I want to find which of 9 films that contain tin has an ionisation energy of 4.89 eV, within 0.10 eV. I calculate the ionisation energy for one candidate at a time with PBE+D3 in CP2K. The structures are not relaxed at this level. I took them from a PBE relaxation done beforehand. The band gap for every candidate is known from previous runs. Here they are:

```
candidate	crystal structure	film	band gap (eV)
Ge5Sn(11-20)	P3m1	6.3 Å, H-capped	0.968
GeSnO4(110)	I4_1md	4.7 Å	1.891
Ge2SnN4(010)	P2_1/m	6.4 Å	0.555
CdSnSbP(11-20)	R3m	8.7 Å	0.540
SrSnO3(001)	Pnma	8.7 Å	1.012
SnO2(100)	I4/m	16.2 Å	0.579
MgSnO2(100)	P4/nmm	9.3 Å	1.069
SnSiO4(100)	P-42_1m	9.1 Å	1.764
SnCO4(100)	I-4	7.3 Å	2.336
```

For films that contain tin, earlier results suggest that when the band gap is larger, the ionisation energy is mostly higher as well. That guides my next pick. I started with SnSiO4(100) and got 7.47 eV. The result is above the target, so I picked Ge2SnN4(010), with a smaller band gap of 0.555 eV. Result: 6.08 eV. To bring the value down I chose CdSnSbP(11-20), whose band gap of 0.540 eV is smaller. Its result is 4.96 eV. That matches 4.89 eV within tolerance, so I have my crystal.